Finding the right biaxial strain in the (0001) plane for a chosen mean nearest-neighbour distance in WN (P6_3/mmc)

The goal is a mean nearest-neighbour distance of 2.169 Å for WN (P6_3/mmc), give or take 0.002 Å. The question is what biaxial strain in the (0001) plane gets there. We use PBE calculations in Quantum ESPRESSO to find out. Runs were possible at a fixed set of settings only. These were -3, -1.5, 0, +1.5 and +3 %.

The first run is at 0 %. It gives 2.179 Å. The search tries −1.5 % next and gets 2.168 Å. The reason for this choice is simple. The value was too high, and stretching a crystal usually moves its atoms apart. This is close enough to the target of 2.169 Å. The search stops after two runs.